### Selection among crystals of space group I4/mmm by density

The aim is to identify, among 15 crystals of space group I4/mmm, a crystal whose density is 3.217 g/cm³ within 0.300 g/cm³. Candidates are calculated sequentially with PBE, using the unnamed code. The table below gives the known mean atomic mass of every candidate.

| candidate | mean atomic mass (u) |
|---|---|
| Pd2Si | 80.3 |
| NiSi2 | 38.3 |
| Ag | 107.9 |
| Cs2RbBr3 | 98.5 |
| In4Ag | 113.4 |
| Ga4Ni | 67.5 |
| FePt2 | 148.7 |
| Li2PbSb2O7 | 48.0 |
| Ba2CuI2Cl4 | 81.5 |
| SrLi2Ta2Te7 | 113.0 |
| RbK2Mn2F7 | 33.9 |
| Co2NiSi6 | 38.3 |
| Rb2HfI2Cl4 | 82.8 |
| Ba3Zr2Te7 | 124.0 |
| CaCdAg4I2N2 | 86.6 |

Among crystals of space group I4/mmm, a higher mean atomic mass has in earlier results mostly gone with a higher density, and the choice is made accordingly.

The search begins with CaCdAg4I2N2, which gives 7.001 g/cm³. The result is too high. The next candidate therefore has a lower mean atomic mass: Li2PbSb2O7, at 48.0 u, which gives 6.441 g/cm³. With the value too high, the next choice is RbK2Mn2F7, whose mean atomic mass of 33.9 u is lower. The calculation gives 3.365 g/cm³. The value is within the tolerance of the target, so this is the crystal that was looked for, and three runs were needed.